**Searching crystals of space group P1 that contain sulfur for a wanted Young's modulus**

The search covers 11 crystals of space group P1 that contain sulfur. Target: a Young's modulus of 249.3 GPa, within 4.0 GPa. Each run is one PET-OMat-S calculation in UPET 0.3.1 for one candidate. Here is the mean nearest-neighbour distance for each candidate, taken from earlier calculations.

```
candidate     mean nearest-neighbour distance (Å)
AlGaIn2Se3S3                               2.4758
MgZnCd2TeS3                                2.4763
ScAgTeS                                    2.5724
Fe4SbAs3S4                                 2.2647
Pt8SeS7                                    2.3413
Al2Ga2Se3S3                                2.3176
AlGaIn2SeS5                                2.4707
TlAgTeS                                    2.6273
Ga4Ag4TeSeS6                               2.4098
ZnCu2SnTe3S                                2.4542
Na6B2Se5S                                  2.3622
```

For crystals of space group P1 that contain sulfur, a larger mean nearest-neighbour distance mostly means a lower Young's modulus. We use this to choose the next candidate. The first candidate is TlAgTeS. Its Young's modulus comes out at 34.3 GPa. Below the target. Next candidate: Fe4SbAs3S4, with a smaller mean nearest-neighbour distance of 2.2647 Å. Result: 246.8 GPa. So this is the crystal we were looking for.